Setting the volume per atom of NbRh3 (Cu3Au type) by biaxial strain in the (111) plane

Target: a volume per atom of 13.686 Å³ for NbRh3 (Cu3Au type), within 0.030 Å³. Setting: biaxial strain in the (111) plane. Method: MS0 in VASP. For this, the options are -3, -2, -1 and 0 %, with nothing outside that list.

We start at 0 %, which gives 14.314 Å³. −2 % comes next, because the value is too high and stretching a crystal usually gives it more volume. This run gives 13.887 Å³. By a linear estimate from the last two points, the target sits at about −2.9 %. The run at −3 %, the closest available, gives 13.676 Å³. Close enough to 13.686 Å³, so no further runs are needed.